Which pressure brings the basal-plane product of resistivity and mean free path of Ag (hcp) to 7.820 ×10⁻¹⁶ Ω m²? We accept anything within 0.020 ×10⁻¹⁶ Ω m². To find out, we run PBEsol in the unnamed code. There are runs at 0, 1.5, 3 and 4.5 GPa. Those are the only settings we can use.

The search begins at 4.5 GPa, which gives 7.725 ×10⁻¹⁶ Ω m². At the extreme setting used first, the computed value is too low. The remaining settings lie on a single side, and 3 GPa is taken next. It gives 7.787 ×10⁻¹⁶ Ω m². Use the last two points for a linear estimate. That gives about 2.2 GPa. The available setting nearest to it is 1.5 GPa, with 7.875 ×10⁻¹⁶ Ω m². The search ends without a match. The results for 1.5 GPa and 3 GPa lie on either side of 7.820 ×10⁻¹⁶ Ω m². These settings are neighbours, and neither is within the tolerance. 3 GPa is closest, with 7.787 ×10⁻¹⁶ Ω m². Between them, a straight line crosses the target at about 2.4 GPa.